Finding the biaxial strain in the (0001) plane that gives In2SeS (P-3m1) a chosen volume per atom

The goal is to find the biaxial strain in the (0001) plane that gives In2SeS (P-3m1) a volume per atom of 26.1 Å³, within 0.1 Å³. Calculations with PBE+D3(BJ) in VASP are used for this. The calculations can only be done at -4.5, -3, -1.5 and 0 %.

The first calculation is at 0 %. The result is 27.9 Å³. So far the result is too high. Since stretching a crystal usually gives it more volume, the next setting should be -1.5 %. The run with -1.5 % gives 27.3 Å³.

A linear estimate from the last two runs puts the target near -4.5 %. The closest setting I can use is -4.5 %. The result there is 26.1 Å³. This value is close enough to 26.1 Å³. No further runs are needed.